Our target is a mean nearest-neighbour distance of 2.725 Å, with a tolerance of 0.030 Å, somewhere among 12 crystals of three elements. We calculate the candidates one by one with PBEsol in the unnamed code. For every candidate, the mean atomic mass is known beforehand and given below.

| candidate | structure | mean atomic mass (u) |
|---|---|---|
| Ti2CN | Pnnm | 30.44 |
| Ta3GeO8 | I-42m | 61.96 |
| HfZnPd6 | P4/mmm | 110.30 |
| ScGa3C3 | P-6m2 | 41.45 |
| AlWN2 | P3m1 | 59.71 |
| MnRu2Ge | Heusler | 82.43 |
| ZrTaN | P4/nmm | 95.39 |
| LaCr2B6 | Immm | 34.20 |
| AlGaNi2 | P4/mmm | 53.52 |
| Y3Zn2Ag | P4/mmm | 84.22 |
| In4TeS3 | Pm | 85.38 |
| Y2AlN3 | Immm | 41.14 |

The search is guided by a trend seen in earlier results for crystals of three elements. Those with a higher mean atomic mass mostly also have a larger mean nearest-neighbour distance.

The search begins with Ta3GeO8, whose mean nearest-neighbour distance is 1.970 Å. Since the value is too low, we pick HfZnPd6, whose mean atomic mass is higher at 110.30 u. The calculation gives 2.728 Å. Its result is within the tolerance, so the search stops here with this crystal as the answer.